Search among tin-doped crystals for a target maximum gap near the Fermi level

This page records a search among 13 tin-doped crystals for a maximum gap near the Fermi level of 1.9 eV, within 0.1 eV. Each candidate is calculated in turn with PBEsol in Quantum ESPRESSO 7.5.

Values of distance to the site's neighbours, known for each candidate from previous calculations, are summarised in the following table.

| candidate | crystal structure | defect | mean distance to neighbours (Å) |
|---|---|---|---|
| Al2GaAsP2 | Imm2 | Sn-doped, cell of 30 atoms | 2.56 |
| SrTiO3 | I4/mcm | Sn-doped, cell of 40 atoms | 2.03 |
| MgAlInO4 | R3m | Sn-doped, cell of 28 atoms | 2.06 |
| ScAlGa2N4 | P-42m | Sn-doped, cell of 32 atoms | 2.11 |
| AlGaIn2O4 | P-3m1 | Sn-doped, cell of 32 atoms | 2.05 |
| GaN | wurtzite | Sn-doped, cell of 36 atoms | 2.09 |
| Al3Ga3As4P2 | P3m1 | Sn-doped, cell of 36 atoms | 2.59 |
| GaAl3N4 | Pm-3m | Sn-doped, cell of 32 atoms | 2.14 |
| ScN | P6_3/mmc | Sn-doped, cell of 32 atoms | 2.17 |
| AlGeP | P3m1 | Sn-doped, cell of 24 atoms | 2.56 |
| AlGa2InO6 | R3 | Sn-doped, cell of 40 atoms | 2.17 |
| NbPO5 | P4/nmm | Sn-doped, cell of 28 atoms | 2.04 |
| Si3GeO8 | C2 | Sn-doped, cell of 24 atoms | 1.93 |

Previous calculations on tin-doped crystals mostly show a smaller maximum gap near the Fermi level for those with a larger distance to the site's neighbours. The search was guided accordingly.

The search is started with Sn-doped SrTiO3. Its maximum gap near the Fermi level is found to be 2.1 eV. The result is above the target. Sn-doped MgAlInO4, whose distance to the site's neighbours is larger (2.06 Å), is calculated next, and 1.9 eV is obtained. Since the result lies within the tolerance of the target, the search among the crystals is ended here, after two runs.